Calculations with PW91 in SIESTA 5.4.2 are used to identify which of 9 sheets that contain bismuth reaches a minimum direct gap of 1.20 eV, within 0.04 eV. The candidates are treated one at a time. Previous calculations have established the mean nearest-neighbour distance of all the candidates, which are summarised in the table below.

```
candidate   mean nearest-neighbour distance (Å)
BiTeI                                      3.16
BiSbTe2Se                                  3.03
BiI3                                       3.13
BiSbTeSe2                                  2.95
InSnBiSe4                                  2.90
InBi2SbTe6                                 3.05
GeBi2Te4                                   3.08
ScBi2SbTe6                                 3.00
GaBi2SbTe6                                 2.97
```

Earlier results for sheets that contain bismuth show that those with a larger mean nearest-neighbour distance mostly also have a larger minimum direct gap, and this guides the choice among the candidates.

The first candidate is BiTeI, whose minimum direct gap comes out as 1.94 eV. Too high, then. Moving to a smaller mean nearest-neighbour distance leads to GeBi2Te4 (3.08 Å), for which the calculation returns 1.24 eV. With this value close to 1.20 eV, the search has found its crystal after two runs.